**The share of Os replaced by Ru needed for a set linear thermal expansion coefficient at 300 K of TiOs (CsCl type)**

Which share of Os replaced by Ru brings the linear thermal expansion coefficient at 300 K of TiOs (CsCl type) to 5.77 ×10⁻⁶/K within 0.04 ×10⁻⁶/K? PBEsol runs in VASP decide it. Only 0, 33.3, 66.7 and 100 % are available as settings.

Beginning at 0 %: 5.55 ×10⁻⁶/K.

With the first run at an end of the range and its value too low, only one direction is left. Running 33.3 % gives 5.80 ×10⁻⁶/K.

That meets the target of 5.77 ×10⁻⁶/K within tolerance after two runs. Search complete.

By interpolation between runs, 5.77 ×10⁻⁶/K itself lies at about 29.3 %.